The task is to find a thickness of a film with (10-10) faces for CdTe (wurtzite). At that thickness of a film with (10-10) faces, the band gap should be 1.07 eV, within 0.03 eV. Calculations with PBE in GPAW answer this. The settings at which a calculation may be performed are restricted to 4, 8.1, 12.1 and 16.2 Å.

Start at 8.1 Å. The result is 1.37 eV.

This is too high. One run does not show which way to go. So the second run is at 16.2 Å. It gives 1.06 eV.

This is within the tolerance. The search ends here.